**HgPbSe2 (P-4m2) and share of Se replaced by Te: a step-by-step search for a wanted volume per atom**

Here we search for the share of Se replaced by Te that brings the volume per atom of HgPbSe2 (P-4m2) to 39.5 Å³, to within 0.4 Å³. Each trial is a calculation with PBEsol in CP2K 2026.2. Only 0, 25, 50, 75 and 100 % are available as settings for the runs, and any answer must be chosen from among them.

We begin with a first run at 0 %, which gives 34.5 Å³. Since the first run sat at the edge of the available settings and its value was too low, all remaining candidates lie on one side. Of these, 25 % comes next, and it gives 36.0 Å³. From a linear estimate based on the latest two runs, the target should be reached at about 83 %. We choose 75 % as the nearest setting and obtain 39.6 Å³. This is close enough to 39.5 Å³ to count as a match, so no further runs are needed. In total we made three runs.

The table below lists every run described above, in the order in which we carried them out.

| share replaced (%) | volume per atom (Å³) |
|---|---|
| 0 | 34.5 |
| 25 | 36.0 |
| 75 | 39.6 |